Among 10 crystals that contain bismuth, we seek one whose minimum direct gap is 2.19 eV, to within 0.09 eV. Each candidate is calculated in turn with AM05, using VASP. It should be mentioned that the crystal structures had been relaxed with PBEsol before these values were calculated.

The mean atomic mass of each candidate is already known and is listed below.

```
candidate,structure,mean atomic mass (u)
NbBiO4,P-4m2,61.0
KLiBi2O6,R32,56.0
LiHf2BiO6,R3,66.9
AlBiO3,R3c,56.8
LiZr2BiO6,R3,49.4
K2NaBiF6,P4/mmm,42.4
KZr2BiO6,P4/mmm,52.7
Sr2NbBiO6,I4/m,57.3
TaBiO4,P-4m2,75.7
LiSn2BiO6,R3,54.9
```

For crystals that contain bismuth, earlier results indicate that the minimum direct gap is mostly smaller where the mean atomic mass is higher. The choice of candidate is guided accordingly.

The first calculation, for AlBiO3, yields a minimum direct gap of 3.01 eV. The value lies above the target, which points to a crystal with a higher mean atomic mass. For NbBiO4, with 61.0 u, the result is 0.88 eV. The last two results suggest, on a straight line, a mean atomic mass of about 58.4 u. We therefore calculate Sr2NbBiO6, whose mean atomic mass of 57.3 u is the closest remaining, and obtain 2.14 eV. This crystal is therefore the one sought, and the search ends here.